Among 11 crystals that contain potassium, I searched for one whose band gap is 3.440 eV to within 0.100 eV. Each candidate was calculated separately with PBEsol in the unnamed plane-wave code.

Known mean atomic mass of the candidates:

\begin{tabular}{lrr}
\hline
candidate & structure & mean atomic mass (u) \\
\hline
KSnSb & P6\_3mc & 93 \\
KZnF3 & cubic perovskite & 32 \\
Cs3KTl4O4 & P1 & 110 \\
K2TiF6 & P-3m1 & 27 \\
KEuHfMoO6 & F-43m & 56 \\
KCuSbO3 & Imm2 & 45 \\
K6MnCl8 & Fm-3m & 38 \\
KScZr2O6 & Amm2 & 36 \\
K3TaO8 & I-42m & 36 \\
KCoF3 & cubic perovskite & 31 \\
KCuO & I4/mmm & 40 \\
\hline
\end{tabular}

Earlier results for crystals that contain potassium show that those with a higher mean atomic mass mostly have a smaller band gap. I use this to guide the choice.

My first calculation was for KZnF3. It gave 3.708 eV.

The result is above the target. Next came KScZr2O6, with a higher mean atomic mass of 36 u, which gave 3.450 eV.

This crystal is the one I was looking for.